Among 10 crystals of four elements, we want one with a minimum direct gap of 3.76 eV, accepting a deviation of up to 0.10 eV. The candidates are run one by one with optB86b-vdW in VASP. Before these calculations, the structures had already been relaxed with r2SCAN+rVV10. Below is the mean atomic mass of each candidate, which is available before any of the new calculations.

```
candidate   structure  mean atomic mass (u)
ScGeSbSe4         R3m                    79
GeSnPb2F8        P4mm                    63
GeBiSbTe4         R3m                   131
SnBiSbTe4        R-3m                   137
ZrHf2Se5S        P3m1                    97
PtSn2Se3S3         Cm                    85
Sr2GeSnF8        P4mm                    43
Ca2GeSnF8        P4mm                    35
HfTi2GeS8        Pmm2                    50
HfTi2GeO8        Pmm2                    40
```

Earlier results for crystals of four elements show that those with a higher mean atomic mass mostly have a smaller minimum direct gap. We use this to guide the choice of candidates. Our first calculation was for GeSnPb2F8. Its minimum direct gap is 3.55 eV. The result is below the target, which points to a crystal with a lower mean atomic mass. Next is HfTi2GeS8 (50 u), giving 0.31 eV. For HfTi2GeS8 the value went the wrong way, which shows that the mean atomic mass alone does not decide the outcome. Since the value is too low, we picked Ca2GeSnF8, which has a lower mean atomic mass of 35 u. The result is 3.84 eV. This is within the tolerance, so this crystal is the one sought.